Search over strain along [001] under uniaxial stress for NbO2 (I4_1/a), target band gap 0.637 eV within 0.008 eV, using LAK in VASP. Before these runs, each structure was relaxed with r2SCAN. The settings are limited to -2.4, -1.6, -0.8 and 0 %.

The first setting, 0 %, gives 0.734 eV. Too high at the first run, which used the outermost setting. The next run therefore uses -0.8 % and gives 0.683 eV. By a linear estimate the target lies at about -1.52 %. Next run at -1.6 %, the nearest setting: 0.640 eV. This lies within tolerance. No further runs are needed.